This section looks for the biaxial strain in the (001) plane at which the strain normal to the plane of PdPb2 (I4/mcm) comes to 0.493 % (to within 0.100 %). The calculations use r2SCAN in VASP 6.6.1. Calculations can be run only at the following settings: -1, -0.5, +0.5 and +1 %.

The first run, at +0.5 %, gives −0.469 %. As things stand the result is too low. We know that a crystal that is stretched in a plane usually gets thinner across it, and this points towards −0.5 %. That setting gives 0.538 %. Since this is close enough to 0.493 %, the search ends at this point.